**Worked example: finding the pressure at which Tl3AsSe2S (Cm) reaches a chosen density**

The task: find the pressure at which Tl3AsSe2S (Cm) has a density of 8.262 g/cm³, give or take 0.080 g/cm³. Each trial is a PBEsol calculation run in Quantum ESPRESSO 7.5. Keep in mind that results can be obtained for 0, 2, 4 and 8 GPa only, so those are the settings we can check.

Run one is at 0 GPa and yields 7.701 g/cm³. So far the result is too low. Here it helps that pressure raises the density. Following that, we move to 2 GPa, which gives 8.222 g/cm³. The result falls within the tolerance, so the search is finished after two runs.